**Search over thickness of a film with (110) faces for the band gap of Cs2PbCl6 (Fm-3m)**

Calculations with PBE in Quantum ESPRESSO were used to find the thickness of a film with (110) faces at which the band gap of Cs2PbCl6 (Fm-3m) came to 1.760 eV, to within 0.020 eV. Runs were available for 3.8, 7.6, 11.5 and 15.3 Å, and only for these.

Starting at 11.5 Å, the calculation returned 1.437 eV. A second run was made at 7.6 Å, because the value was too low and one run did not show the direction. This run gave 1.632 eV. Moving in the same direction, the next run was at 3.8 Å, which gave 1.766 eV. Since this met the target within the tolerance, the search was complete after three runs.